Choosing pressure to set the minimum direct gap of HfTiSn2O6 (I4mm)

Using PBEsol in VASP, I look for the pressure at which HfTiSn2O6 (I4mm) reaches a minimum direct gap of 1.90 eV, within 0.01 eV. The settings I can compute are limited to 0, 4, 8 and 12 GPa.

I start at 0 GPa and obtain 2.13 eV. My first run used the setting at one end of the range, and its result came out too high. That leaves only settings on one side, so I ran 8 GPa next, which gives 1.90 eV. That is within the tolerance, so the search ends here.